### Selecting from crystals of two elements by Debye temperature

Task: among 13 crystals of two elements, find one whose Debye temperature is 310.2 K, within 30.0 K. Candidates are computed one after another. We use MS2 in VASP. Each candidate's volume per atom was calculated before. The values are listed here.

| candidate | structure | volume per atom (Å³) |
|---|---|---|
| TaN | rock salt | 10.542 |
| InN | rock salt | 12.493 |
| TaC | rock salt | 11.000 |
| InAs | zinc blende | 28.371 |
| InSb | zinc blende | 34.704 |
| PbS | rock salt | 26.030 |
| GaAs | zinc blende | 22.482 |
| HfN | rock salt | 11.360 |
| ScN | rock salt | 11.383 |
| HfC | rock salt | 12.265 |
| GaN | wurtzite | 11.183 |
| AlRh | CsCl type | 13.137 |
| TiN | rock salt | 9.489 |

We limit the rule to crystals of two elements. For these, earlier results show that a larger volume per atom mostly means a lower Debye temperature. The next candidate is chosen accordingly.

The first calculation is for InN. It yields 482.4 K. The result lies above the target. So we move to a larger volume per atom. GaAs, with 22.482 Å³, gives 312.9 K. This crystal is the one we were looking for. The search ends.